Our goal is a work function of 3.74 eV, within 0.05 eV, among 14 films with (0001) faces. We compute the work function of one candidate after another with LDA in CP2K 2026.2.

The table lists the mean nearest-neighbour distance of every candidate, taken from earlier calculations.

```
candidate     crystal structure                     film  mean nearest-neighbour distance (Å)
Te(0001)                 P3_121                    4.0 Å                                 2.60
Sc(0001)                    hcp                   10.2 Å                                 3.07
Ni3Sn(0001)            P6_3/mmc                    8.4 Å                                 2.47
VSi2(0001)               P6_222                    8.4 Å                                 2.45
SnSb(0001)                    –   7 Å, Sn at the surface                                 2.84
Al(0001)               P6_3/mmc                    4.7 Å                                 2.79
Al2In3(0001)                  –  14 Å, Al at the surface                                 3.02
In3Sn2(0001)                  –  14 Å, Sn at the surface                                 3.18
Zr(0001)                    hcp                   10.2 Å                                 3.01
In3Bi2(0001)                  –  14 Å, Bi at the surface                                 3.28
In(0001)                      –  14 Å, In at the surface                                 3.19
Y(0001)                     hcp                    8.4 Å                                 3.39
Ag(0001)               P6_3/mmc                   11.7 Å                                 2.84
Sb(0001)                   R-3m                   18.4 Å                                 2.90
```

Earlier results for films with (0001) faces show that those with a larger mean nearest-neighbour distance mostly have a smaller work function. We use this to guide the choice.

Our first choice, VSi2(0001), yields 4.57 eV. Too high. A larger mean nearest-neighbour distance should help, so we try Sc(0001) (3.07 Å) and get 3.72 eV. With this crystal the search is complete after two runs, since it is the one we are looking for.